Which of 11 crystals of space group Imm2 has a mean nearest-neighbour distance of 2.45 Å, within 0.03 Å? The mean nearest-neighbour distance was calculated for one candidate at a time with PBEsol in VASP.

The table below lists the mean atomic mass of each candidate, which is already known.

```
candidate,mean atomic mass (u)
Al4GaAs5,55
Si2Sn,58
Ta2AlRhO8,52
HfTi2VO8,38
MgZnCdO3,42
SiGeSn2S8,50
Mg5TeSe4,57
Al3Ga2P5,38
BaGe6N8,46
Hg7SeS6,120
KAlRu2O6,36
```

Within crystals of space group Imm2, the mean atomic mass and the mean nearest-neighbour distance have mostly risen together in earlier results, those with a higher mean atomic mass having a larger mean nearest-neighbour distance. The next candidate is chosen accordingly.

1. The search begins with Hg7SeS6, which gives 2.55 Å.
2. As the result exceeds the target, the search moves to a lower mean atomic mass. The next candidate, Mg5TeSe4 (57 u), yields 2.59 Å.
3. Against the rule of thumb, Mg5TeSe4 takes the result further from the target. This indicates that the mean atomic mass does not account for everything, and the search is continued. The next candidate is BaGe6N8, selected for its lower mean atomic mass of 46 u, since the previous value was too high. Its result is 1.89 Å.
4. Linear estimate from the last two points: target at a mean atomic mass of about 55 u. Closest remaining candidate: Al4GaAs5, at 55 u. Result: 2.46 Å.

This crystal meets the target within the tolerance and is the one sought.